Calculations with G0W0@HSE06 in VASP are carried out on 9 crystals that contain sulfur, one at a time, to find one with a minimum direct gap of 2.60 eV, within 0.07 eV. The geometries were taken from an earlier relaxation carried out with PBEsol. For all candidates, the mean atomic mass is available in advance. The values are as follows.

| candidate | mean atomic mass (u) |
|---|---|
| HgPtS2 (P3m1) | 114.9 |
| NbCu3S4 (P-43m) | 51.5 |
| HgPbSeS (P3m1) | 129.7 |
| HgSnS2 (P3m1) | 95.9 |
| Cd4Te2SeS (Cm) | 102.0 |
| Zn4Te2SeS (Cm) | 78.5 |
| MgZnS2 (P-4m2) | 38.5 |
| ZnCd3S4 (P-43m) | 66.4 |
| ZnHgSeS (P3m1) | 94.3 |

Previous calculations on crystals that contain sulfur show a tendency for the minimum direct gap to be smaller when the mean atomic mass is higher. This tendency informs the choice of the next candidate. NbCu3S4 is taken as the first candidate. The calculated minimum direct gap is 3.30 eV. Being above the target, this result points to a crystal with a higher mean atomic mass. Zn4Te2SeS, whose mean atomic mass is 78.5 u, gives 2.32 eV. Fitting a straight line to the last two points gives a mean atomic mass of roughly 70.8 u for the target. Among the candidates left, ZnCd3S4, with 66.4 u, is closest. Its result is 2.72 eV. The search ends without a match. Based on the results so far and the rule that guided the search, the wanted crystal should have a mean atomic mass between 66.4 u and 78.5 u, but none of the remaining candidates falls in that interval. After three runs, the closest result was that of ZnCd3S4, at 2.72 eV.